To find the biaxial strain in the (11-20) plane at which the strain normal to the plane of CrN (WC type) comes to 0.64 % within 0.10 %, we ran AM05 calculations in VASP 6.6.1. Runs were only possible at -2.4, -1.2, +1.2 and +2.4 %.

Starting at +2.4 %, we obtained -1.12 %. Because a crystal that is stretched in a plane usually gets thinner across it and the last result was too low, the next setting followed directly: +1.2 %. Its run gave -0.59 %. From a linear estimate through the last two runs, the target lay at about -1.6 %. We ran the nearest available setting, -1.2 %, and got 0.67 %. The value was within the tolerance, so we stopped after three runs.